## Which strain along [0001] under uniaxial stress brings InAlN2 (P3m1) to the set minimum direct gap

For InAlN2 (P3m1), the strain along [0001] under uniaxial stress is varied until the minimum direct gap is 0.79 eV within 0.02 eV. Each run is an r2SCAN calculation in VASP. These calculations use structures previously relaxed with PBEsol. The settings open to us are limited to -1.5, 0, +1.5 and +3 %.

First run at 0 % gives 1.04 eV. Too high, with no direction known from one run. Second run at +1.5 %: 0.92 eV. The last two runs give a linear estimate of about +3.1 %. Nearest available: +3 %, with 0.79 eV. This is within the tolerance, so the search ends.